The strain along [001] under uniaxial stress required for a given minimum direct gap of LuVO4 (I4_1/amd)

The question considered here is at which strain along [001] under uniaxial stress the minimum direct gap of LuVO4 (I4_1/amd) reaches 2.819 eV, to within 0.006 eV. It is answered by calculations with LDA in GPAW. Structural relaxation preceded these calculations and was carried out with r2SCAN. Only the settings -1.2, 0, +1.2 and +2.4 % are accessible to calculation.

The initial run is made at +2.4 %. It gives 2.776 eV. A value that is too low at the extreme setting used first confines the search to one side. Accordingly, the next run is made at 0 % and gives 2.833 eV. As 0 % and +2.4 % give results on opposite sides of the target, the next run is placed between them, at +1.2 %. Its result is 2.803 eV. Although the target of 2.819 eV is enclosed by the results for 0 % and +1.2 %, two neighbouring settings, both miss the tolerance. The best available setting is therefore 0 %, with 2.833 eV. By linear interpolation, the target would be reached at about +0.6 %.